Dependence of the lattice parameter a of SrSc2HfO6 (Imm2) on pressure

A series of PBEsol calculations with the unnamed code was used to identify the pressure at which the lattice parameter a of SrSc2HfO6 (Imm2) comes to 5.70 Å, within 0.01 Å. Calculations are available only at the following settings: 0, 4, 8 and 16 GPa.

The search started at 0 GPa with a result of 5.75 Å. It is known that pressure usually shortens the lattice parameters. As the value so far was too high, the search moved to 8 GPa, where the result was 5.64 Å.

A linear estimate from the last two results places the target near 3.6 GPa. At the closest available setting, 4 GPa, we obtain 5.69 Å. At 4 GPa, the result of 5.69 Å lies within the tolerance, and the search ends after three runs.